We need the strain along [1-100] under uniaxial stress that brings the mean nearest-neighbour distance of CdZnS2 (P3m1) to 2.369 Å, within 0.001 Å. Runs are made with Stillinger-Weber in LAMMPS. Results can be obtained only for -3.6, -2.4, -1.2 and 0 %.

At 0 %, the first calculation gives 2.385 Å.

The value so far is too high. Since stretching a crystal usually moves its atoms apart, the next setting is -2.4 %. It gives 2.374 Å.

The last two points, joined by a straight line, hit the target near -3.5 %. Next run: -3.6 %. Result: 2.368 Å.

This is within the tolerance. The search ends after three runs.

The table gives every run described above, in order of execution.

```
strain (%)	mean nearest-neighbour distance (Å)
0	2.385
-2.4	2.374
-3.6	2.368
```